We searched 8 crystals of space group I-4m2 that contain oxygen for one with a volume per atom of 16.5 Å³, to within 0.1 Å³. Candidates were calculated one after the other with optB88-vdW in SIESTA 5.4.2.

For all candidates, the mean atomic mass is already known. The values are given in the following table.

| candidate | mean atomic mass (u) |
|---|---|
| ZrHfSiGeO8 | 41.54 |
| Sc2AsPO8 | 26.98 |
| ZrHfO4 | 55.62 |
| HfTiO4 | 48.39 |
| Hf2SiGeO8 | 48.81 |
| TiSnO4 | 38.43 |
| ZrHfSi2O8 | 37.82 |
| LaTaO4 | 63.98 |

For crystals of space group I-4m2 that contain oxygen, earlier results indicate that the volume per atom is mostly larger where the mean atomic mass is higher. The choice of candidates follows this trend.

The first candidate is ZrHfO4, whose volume per atom comes out as 14.4 Å³. Since the result is too low, we moved to a higher mean atomic mass and calculated LaTaO4 (63.98 u), obtaining 16.5 Å³. This crystal therefore meets the requirement, and no further candidates need to be calculated.